There are 12 films that contain magnesium to choose from, and the target is a surface energy of 1.16 J/m², within 0.04 J/m². Each candidate gets its own MACE-MPA-0 calculation in MACE 0.3.16. Earlier calculations already give the mean nearest-neighbour distance of each candidate, as the table shows.

| candidate | crystal structure | film | mean nearest-neighbour distance (Å) |
|---|---|---|---|
| Mg3Au(0001) | P6_3/mmc | 17.1 Å | 2.7638 |
| Mg3HgSe2S2(11-20) | P3m1 | 6.2 Å | 2.4740 |
| MgHg2(100) | I4/mmm | 5.9 Å | 3.0213 |
| MgPtO2(11-20) | R-3m | 7.4 Å | 1.9558 |
| MgHg2Te3(100) | I-4m2 | 6.9 Å | 2.8040 |
| Mg2Ag5(001) | C2/m | 6.6 Å | 2.8500 |
| MgTa2O6(001) | P4_2/mnm | 13.8 Å | 1.9415 |
| MgZnCdTe3(11-20) | P3m1 | 4.5 Å | 2.6881 |
| Mg6Se5S(010) | C2/m | 5.7 Å | 2.6356 |
| MgAl2Cu(001) | Cmcm | 7.1 Å | 2.5208 |
| MgNb2S4(100) | Pnnm | 14.3 Å | 2.4716 |
| KMgAs(11-20) | P6_3mc | 6.7 Å | 2.7643 |

Previous results offer a hint for films that contain magnesium: where the mean nearest-neighbour distance is larger, the surface energy is mostly lower.

First up is MgHg2Te3(100), with a result of 0.16 J/m². Below the target, then. Next in line is MgTa2O6(001), chosen for its smaller mean nearest-neighbour distance of 1.9415 Å, and it gives 1.80 J/m². Since the value is above the target, MgNb2S4(100) follows, its mean nearest-neighbour distance of 2.4716 Å being larger. It returns 1.23 J/m². The last two points suggest, along a straight line, a mean nearest-neighbour distance near 2.5367 Å. Among those left, MgAl2Cu(001) is closest at 2.5208 Å, and its result is 1.17 J/m². This crystal fits, and the search ends here.